At which share of Se replaced by S does the mean nearest-neighbour distance of GaSe (R3m) reach 2.37 Å, within 0.01 Å? This was determined with rVV10 calculations in the unnamed code. At 0, 25, 50, 75 and 100 %, and at no other setting, runs could be performed.

A value of 2.39 Å is obtained in the first run, at 75 %. To see which way to move from a value that is too high, the setting is changed to 50 %, where the result is 2.41 Å. Next, 100 % is chosen as the available setting nearest to 100 %, where a straight line through the last two results meets the target. It gives 2.37 Å. This lies within the tolerance, so the search ends here.

Listed in the following table, in the order in which they were carried out, are all runs described above.

```json
[
  {"share replaced (%)": 75, "mean nearest-neighbour distance (Å)": 2.39},
  {"share replaced (%)": 50, "mean nearest-neighbour distance (Å)": 2.41},
  {"share replaced (%)": 100, "mean nearest-neighbour distance (Å)": 2.37}
]
```